Screening crystals that contain oxygen by density

Task: find, among 13 crystals that contain oxygen, a crystal whose density is 3.75 g/cm³ (tolerance 0.10 g/cm³). Method: PET-MAD-S 1.6, program: UPET 0.3.1, one candidate per run. The mean atomic mass is already known for each candidate and is listed below.

```
candidate   structure  mean atomic mass (u)
MgIn2O4        spinel                    45
GeO2             Pbcn                    35
V2MoO8           Cmm2                    30
Sn2OF2       P4_2/nmc                    58
GaCuW2O8         C2/c                    52
GeO2         I4_1/amd                    35
HfGeO4           Cmmm                    53
Ba3HfSn2O9     P4/mmm                    65
TaVO5             P-1                    45
Zr2GeSnO8        Cmm2                    42
Zn2CdO3        Cmc2_1                    49
ReW2O9          P-3m1                    58
Zr3SnO8         I-42m                    43
```

For crystals that contain oxygen, earlier results indicate that the density is mostly higher where the mean atomic mass is higher. The choice of candidates follows this trend.

The first candidate is MgIn2O4. Its density comes out at 5.92 g/cm³.

To lower the result, V2MoO8 is taken next, with a lower mean atomic mass of 30 u. It gives 3.69 g/cm³.

This crystal meets the target 3.75 g/cm³ within the tolerance, so it is the one sought. The search ends after two runs.